The mean nearest-neighbour distance of HfPbO3 (cubic perovskite) is to be brought to 2.2455 Å, with a tolerance of 0.0010 Å, by varying the pressure. All values are obtained from PBE calculations in Quantum ESPRESSO 7.5. Calculations can be carried out at the following settings only: 0, 2, 4 and 6 GPa.

The search is begun at 0 GPa, where 2.2544 Å is found. It is known that pressure usually brings the atoms closer together. With the current value too high, the setting is therefore moved to 4 GPa, and 2.2370 Å is obtained.

If the last two points are joined by a straight line, the target is met at roughly 2.0 GPa. At 2 GPa, the nearest setting that can be used, the result is 2.2454 Å. With 2.2454 Å at 2 GPa, the result lies within the tolerance, and the search is ended after three runs.